# Finding the share of Ga replaced by Ge that gives ZrGa6W (C2/m) a chosen lattice parameter b

The question here is at which share of Ga replaced by Ge the lattice parameter b of ZrGa6W (C2/m) reaches 3.9264 Å, within 0.0060 Å. I answered it with PBE calculations in GPAW. The calculations can only be done at 0, 5.56, 8.33 and 16.67 %.

The first calculation is at 0 %. The result is 3.8660 Å.

The first result, taken at the outermost setting, was under the target. The search can only move one way from there, so 5.56 % followed, giving 3.9297 Å.

This result is within the tolerance of the target. The search ends here.